Calculations with LDA, carried out in the unnamed code for one candidate after another, are used to find which of 8 crystals that contain sodium has a mean nearest-neighbour distance of 2.69 Å within 0.04 Å.

The following table gives the mean atomic mass, known already, for all candidates.

```
candidate	structure	mean atomic mass (u)
Na2MgHg	P6_3/mmc	67.7
NaLiNb2O6	R3	31.2
KNa3Ga6	I4mm	52.6
Na2Li2TaNb3O12	R3	35.6
NaNO3	R-3c	17.0
Na3ClO	Pm-3m	24.1
Na2MgCd	P6_3/mmc	45.7
K3NaGa6	I4mm	55.9
```

Within crystals that contain sodium, earlier results show the mean nearest-neighbour distance mostly rising as the mean atomic mass does, so that a higher mean atomic mass points to a larger mean nearest-neighbour distance. This guides the selection.

A first calculation, for Na2MgHg, yields a mean nearest-neighbour distance of 2.96 Å. Above the target as it is, this result calls for a crystal with a lower mean atomic mass. The choice falls on K3NaGa6, with 55.9 u, which gives 2.78 Å. A linear estimate from the two latest results places the target near a mean atomic mass of 50.0 u. Among the remaining candidates, KNa3Ga6 (52.6 u) is closest, and its result is 2.72 Å. With this result inside the tolerance, the search among the crystals stops here.